# Dependence of the lattice parameter a of AlInO3 (cubic perovskite) on pressure

At which pressure does AlInO3 (cubic perovskite) attain a lattice parameter a of 3.727 Å, to within 0.003 Å? This was determined from revPBE calculations performed with SIESTA 5.4.2. Calculations are available only at the following settings: 0, 2, 4, 6 and 8 GPa.

At 0 GPa, the calculation gives 3.741 Å.

It is known that pressure usually shortens the lattice parameters. As the value so far was too high, the search moved to 2 GPa, where the result was 3.727 Å. The search concludes at 2 GPa, whose value of 3.727 Å meets the target.